### The maximum zone-centre phonon frequency without LO shift of InN (rock salt) as a function of the biaxial strain in the (001) plane

Using Quantum ESPRESSO with PBEsol, runs at several settings were made to find the biaxial strain in the (001) plane at which the maximum zone-centre phonon frequency without LO shift of InN (rock salt) is 332.6 cm⁻¹, within 4.0 cm⁻¹. Only the settings 0, +0.8, +1.6 and +2.4 % were available for the runs.

At +2.4 %, the first calculation gives 356.9 cm⁻¹.
Run one used an end setting and came out too high. That leaves settings on one side only. Next is +0.8 %, which gives 303.8 cm⁻¹.
A straight line through the last two runs reaches the target at about +1.67 %, so the next run was made at the nearest available setting, +1.6 %, which gives 331.1 cm⁻¹.
That is within the tolerance, so this run concluded the search.